Which of 15 crystals with the zinc-blende structure has an estimated Vickers hardness of 29.2 GPa, within 0.7 GPa? The estimated Vickers hardness is calculated for one candidate at a time, with PBEsol in CP2K 2026.2.

For each candidate, the bulk modulus was calculated earlier. These values appear below.

```
candidate  bulk modulus (GPa)
GaAs                     66.6
AlN                     192.2
SiGe                     76.6
InAs                     54.0
GaSb                     49.0
SnC                     119.8
InSb                     41.1
BAs                     133.3
BSb                      99.0
SiC                     218.3
GeC                     169.9
AlAs                     68.7
AlSb                     50.4
InN                     132.8
GaN                     184.8
```

Earlier results for crystals with the zinc-blende structure show that those with a higher bulk modulus mostly have a higher estimated Vickers hardness. This trend guided the choice of candidates. First, SnC is tried. It gives an estimated Vickers hardness of 13.1 GPa. This falls short of the target. AlN is chosen next, since its bulk modulus of 192.2 GPa is higher. The result is 17.7 GPa. The result is below the target. So the next candidate has a higher bulk modulus: SiC, at 218.3 GPa. It gives 28.8 GPa. This crystal is therefore the one sought.